The task is to find a crystal with a minimum direct gap of 5.61 eV, within 0.20 eV. There are 13 crystals of space group P4/nmm to choose from. We calculate them one by one with LDA in VASP 6.6.1. We already have the formation energy for all candidates from earlier calculations. They are listed below.

| candidate | formation energy (eV/atom) |
|---|---|
| CaCdO2 | −2.353 |
| LiHO | −1.796 |
| CaClF | −3.483 |
| LiBeAs | −0.516 |
| BaCuTeF | −2.050 |
| BaClF | −3.505 |
| SrClF | −3.541 |
| BaAuTeF | −1.998 |
| KCuTe | −0.523 |
| KNaTe | −1.017 |
| BaAgTeF | −2.087 |
| BaCdSbF | −1.931 |
| KLiTe | −1.121 |

The formation energy helps us here. In earlier results for crystals of space group P4/nmm, crystals with a higher formation energy mostly had a smaller minimum direct gap.

Our first choice is KNaTe. The calculated minimum direct gap is 2.02 eV. This is too low. So we pick a crystal with a lower formation energy: CaClF, with −3.483 eV/atom. It gives 5.33 eV. The result is too low. A crystal with a lower formation energy should help. We choose SrClF, at −3.541 eV/atom, and get 5.54 eV. So this is the crystal we were looking for.